At which biaxial strain in the (001) plane does the band gap of AlF3 (ReO3 type) reach 7.711 eV, within 0.020 eV? This was determined by PBEsol calculations in GPAW 26.7.0. Runs can be carried out at -3, -2, -1 and 0 % and at no other settings.

At 0 %, the initial calculation yields 7.431 eV. The value from the first run, taken at an end of the range, was too low. Since the search cannot go further in that direction, it proceeds to -1 %, where the value is 7.568 eV.

A straight line through the last two runs reaches the target at about -2.0 %. The nearest available setting, -2 %, gives 7.698 eV. As this lies within the tolerance around the target value, 7.711 eV, the search stops here after three runs.